# Finding the biaxial strain in its plane at which Sn3PbSe2S2 (single layer) reaches a set band gap

This search looks for the biaxial strain in its plane at which the band gap of Sn3PbSe2S2 (single layer) equals 1.196 eV within 0.010 eV. Each run is a PBEsol calculation in VASP. Runs are possible at 0, +1.5, +3 and +4.5 %, and at no settings outside this list.

I start at 0 %, which gives 1.059 eV. Because the first run, at the end of the range, gave a value that was too low, I could only move in one direction. I chose +3 % and obtained 1.237 eV. I choose +1.5 %, between 0 % and +3 %, because the target lies between their results. This gives 1.169 eV. Neither +1.5 % nor +3 % is close enough, although the target of 1.196 eV lies between their results and no setting sits between them. The better of the two is +1.5 % at 1.169 eV. Drawing a straight line between the two results, I estimate about +2.1 %.